### How to pick, from crystals of space group I4/m, a crystal with a given elastic constant C33

This search asks which of 10 crystals of space group I4/m reaches an elastic constant C33 of 58 GPa, with a tolerance of 9 GPa. The calculations use PET-OMat-S+D3(BJ) in UPET and treat the candidates one by one.

For each candidate we also know the mean nearest-neighbour distance from previous calculations. These values are collected in the following table.

| candidate | mean nearest-neighbour distance (Å) |
|---|---|
| TaF5 | 1.911 |
| Cs2SrZnBr6 | 2.883 |
| In2Te5 | 2.870 |
| Ga2Te5 | 2.716 |
| BiF5 | 2.039 |
| AsF5 | 1.761 |
| PF5 | 1.620 |
| Cs2ZnPbBr6 | 2.881 |
| NbF5 | 1.923 |
| Sc4InN5 | 2.199 |

To choose among the candidates, we rely on earlier results for crystals of space group I4/m. In those, a larger mean nearest-neighbour distance has mostly been accompanied by a lower elastic constant C33. We begin with PF5, whose elastic constant C33 comes out as 188 GPa. This is too high, so we next try a crystal with a larger mean nearest-neighbour distance: Sc4InN5, whose mean nearest-neighbour distance is 2.199 Å. It gives 373 GPa. Contrary to the rule, Sc4InN5 takes us further from the target. Clearly the mean nearest-neighbour distance alone does not decide the outcome, so we carry on. Since the result is too high, the next candidate should have a larger mean nearest-neighbour distance. Cs2SrZnBr6, at 2.883 Å, gives 36 GPa. A linear estimate from the last two results gives a mean nearest-neighbour distance of about 2.838 Å. The closest remaining candidate is In2Te5, at 2.870 Å. The result is 60 GPa. This crystal therefore meets the target of 58 GPa within the tolerance, and the search stops after four runs.